**Films with (11-20) faces: search by electron affinity**

Among 15 films with (11-20) faces, a crystal is sought whose electron affinity is 3.1 eV ± 0.1 eV. Candidates are calculated one by one with HSEsol in VASP 6.6.1. Before the calculations reported here, each structure was relaxed using PBEsol.

Known band gap of the candidates (earlier calculations):

| candidate | crystal structure | film | band gap (eV) |
|---|---|---|---|
| SnPbTeSe(11-20) | R3m | 8.7 Å | 1.14 |
| Zn2TeSe(11-20) | P3m1 | 10.3 Å | 2.55 |
| In3As2P(11-20) | P3m1 | 4.3 Å | 2.21 |
| Al2SbP(11-20) | P3m1 | 6.1 Å | 1.08 |
| YCuSO(11-20) | R3m | 9.5 Å | 2.70 |
| CdHgTeSe(11-20) | R3m | 4.5 Å | 2.34 |
| Hg2TeSe(11-20) | R3m | 4.5 Å | 1.90 |
| AlGaInAs3(11-20) | P3m1 | 8.2 Å | 1.68 |
| CdO(11-20) | wurtzite | 9.1 Å | 1.70 |
| Na4H2BrCl(11-20) | – | 7 Å, Br at the surface | 4.28 |
| Sc2InCu3O6(11-20) | – | 10 Å, In at the surface | 2.03 |
| VInC2(11-20) | R3m | 6.8 Å | 0.89 |
| AlIn2AsP2(11-20) | P3m1 | 6.1 Å | 1.09 |
| GaAlSb2(11-20) | R3m | 6.5 Å | 0.30 |
| GaInBP3(11-20) | P3m1 | 5.6 Å | 0.58 |

Rule from earlier results, limited to films with (11-20) faces: a larger band gap mostly goes with a smaller electron affinity. This rule guides the choice.

The first run, on GaAlSb2(11-20), yields 4.8 eV.

Too high. Next: Sc2InCu3O6(11-20), with a larger band gap (2.03 eV). Result: 3.1 eV.

This is the crystal sought. The search is complete after two runs.